Biaxial strain in the (001) plane and the volume per atom of Ga2In2SbAs3 (Pm)

Goal: find the biaxial strain in the (001) plane at which the volume per atom of Ga2In2SbAs3 (Pm) reaches 26.957 Å³, within 0.050 Å³. Calculations with PBEsol+D3(BJ) in VASP are used to answer this. Available settings for the runs: 0, +1, +2 and +3 %, and no others.

The search starts at 0 %, which gives 25.901 Å³. Current result is too low, and stretching a crystal usually gives it more volume. That points to +1 %, which comes out at 26.255 Å³.

A straight line through the last two runs reaches the target near +3.0 %. The nearest available setting is +3 %, which gives 26.981 Å³. That is within tolerance, so the search stops here.

The table below collects every run so far, in order of execution.

| strain (%) | volume per atom (Å³) |
|---|---|
| 0 | 25.901 |
| 1 | 26.255 |
| 3 | 26.981 |